For GaN (wurtzite), a c-axis lattice thermal conductivity at 300 K of 236 W/(m K) is targeted, with a tolerance of 1 W/(m K). The strain along [0001] under uniaxial stress is varied, and each setting is calculated with PBEsol in VASP. Runs could be carried out at -3, -2, -1 and 0 % and at no other setting.

The initial setting is -3 %. It gives 240 W/(m K). The first run was made at an extreme setting. Its result was too high. This left only the settings on one side as candidates. The next choice was -1 %, which gave 229 W/(m K). A straight line through the last two runs reaches the target at about -2.3 %. The nearest available setting is -2 %, which gives 236 W/(m K). This result lies within the tolerance, so the search ends here.

All runs are collected in the following table. They appear in the order in which they were carried out.

```
strain (%)  c-axis lattice thermal conductivity at 300 K (W/(m K))
-3                                                             240
-1                                                             229
-2                                                             236
```